The density of P2Te3 (Pnma) is to be brought to 5.73 g/cm³, within 0.01 g/cm³, by a suitable choice of biaxial strain in the (100) plane. The calculations use PBE+D3(BJ) in VASP 6.6.1. For this question the available settings are -3, -2, -1 and 0 %. No other values can be computed.

The search starts at -2 %, with a result of 5.89 g/cm³.

Here the value is too high, and stretching a crystal usually lowers its density. This points to 0 % as the next setting, which yields 5.74 g/cm³. This is close enough to the target to fall within the tolerance, and the search finishes with two runs.